Calculations with PBEsol in VASP 6.6.1 locate the share of In replaced by V at which the density of states near the Fermi level of InN (rock salt) comes to 0.250 states/eV per atom, accepting a deviation of 0.020 states/eV per atom. We compute this quantity only at 0, 6.25, 12.5 and 25 %.

We start at 25 % and obtain 0.374 states/eV per atom. The search starts at one end of the range, where the value turns out too high. The remaining settings all lie on one side, and the run with 12.5 % returns 0.242 states/eV per atom. The result meets the tolerance, and no further runs are needed. Interpolating between the runs places a value of exactly 0.250 states/eV per atom at about 13.26 %.